At which strain along [110] under uniaxial stress does the band gap of Ba2ZrTiO6 (P4/mmm) reach 2.24 eV, within 0.01 eV? We answer this with calculations using PBE in SIESTA 5.4.2. The structures used here were relaxed beforehand with PBEsol, another method. Runs are available at -3, -2, -1 and 0 % and at no other settings.

A first calculation at 0 % yields 2.26 eV. The value from the first run, made at the end of the range, is too high. The remaining settings all lie on one side, so -2 % comes next. It yields 2.20 eV. From a linear estimate through the last two runs we get about -0.7 %, so we run at the nearest available setting, -1 %. It gives 2.23 eV. That result is close enough to 2.24 eV, and we can stop.